Finding the biaxial strain in the (001) plane for a set birefringence in BaTiO3 (P4mm)

Here, PBE calculations in VASP 6.6.1 locate the biaxial strain in the (001) plane that gives BaTiO3 (P4mm) a birefringence of -0.1940 to within 0.0020. Only the settings -0.75, 0, +0.75 and +1.5 % are available for this search.

Starting at 0 %, the calculation gives -0.2232. The result lies below the target. A second run at +0.75 % shows the direction and gives -0.2109. A straight line through the two latest results meets the target near +1.78 %. The closest available setting is +1.5 %, which gives -0.1945. With this result inside the tolerance, the search concludes after three runs.